The task is to find, among 14 crystals of space group R-3m, one with a longitudinal speed of sound of 6.23 km/s, to within 0.20 km/s. Each candidate is calculated separately with r2SCAN in GPAW 26.7.0. The following table gives the known mean atomic mass of every candidate.

```
candidate  mean atomic mass (u)
AlNi                       42.8
GaIn3H12                   26.6
LaTlS2                    101.9
AlPt                      111.0
MoB3                       32.1
ScTlSe2                   101.8
LaTlSe2                   125.3
ZrHf                      134.9
Pb2SeS                    131.4
HfZn3Ga3                   83.4
YZn                        77.1
Al3GaH12                   10.2
ZnAg                       86.6
GaP                        50.3
```

For crystals of space group R-3m, previous results suggest a simple guide: where the mean atomic mass is higher, the longitudinal speed of sound is mostly lower. The candidates are picked with this in mind.

The first calculation, for HfZn3Ga3, gives a longitudinal speed of sound of 4.52 km/s.

The result falls short, and the next choice is GaP, whose mean atomic mass of 50.3 u is lower. It yields 6.21 km/s.

This crystal meets the target of 6.23 km/s, and the search stops after two runs.